I wanted to find the share of Te replaced by Se at which the lattice parameter c of Mg5HgTe5S (Cm) reaches 10.1539 Å, within 0.0300 Å, using MACE-MPA-0 calculations in MACE. Calculations can be carried out at 0, 40, 60, 80 and 100 % and at no other setting.

Starting point: 100 %, result 10.0944 Å.

Because the first result was too low at the extreme setting, only one side of the range is left to search. I took 80 % next and obtained 10.2611 Å. I found no setting that gives 10.1539 Å within the tolerance. The settings 80 % and 100 % are adjacent, and their results lie on either side of the target without reaching it. Of the two, 100 % comes closest with 10.0944 Å. Interpolating linearly, the target would be reached at about 93 %.